# Reaching a target density in GaAlSb2 (P-4m2) through the pressure

To find the pressure at which GaAlSb2 (P-4m2) has a density of 5.398 g/cm³ (within 0.020 g/cm³), I ran PET-OMAD-S+D3(BJ) calculations in UPET. We can run the calculations at 0, 2, 4 and 6 GPa and at no other setting.

I started at 0 GPa, which gives 5.069 g/cm³. So far the value is too low. The next setting follows from the fact that pressure raises the density, which points to 2 GPa. Its result is 5.246 g/cm³. Drawing a straight line through the last two results gives roughly 3.7 GPa. The next run is at 4 GPa, the nearest available setting, and gives 5.402 g/cm³. The value is acceptably close to 5.398 g/cm³, so no further runs are needed.

All runs mentioned so far are collected below in the order they were run.

```
pressure (GPa)	density (g/cm³)
0	5.069
2	5.246
4	5.402
```